**Finding the pressure that gives CsLuMn2O6 (P-6m2) a chosen lattice parameter a**

Aim: find the pressure at which CsLuMn2O6 (P-6m2) has a lattice parameter a of 5.511 Å, within 0.006 Å. Method: PBE, run in VASP 6.6.1. The available settings are 0, 1.5, 3 and 6 GPa, and no others.

At 6 GPa, the first calculation gives 5.456 Å.

1.5 GPa is tried next because the value so far is too low and pressure usually shortens the lattice parameters. The result is 5.544 Å.

A straight line through the two latest points meets the target at roughly 3.2 GPa. Next is 3 GPa, the nearest available, giving 5.512 Å.

That is within the tolerance, so the search ends here.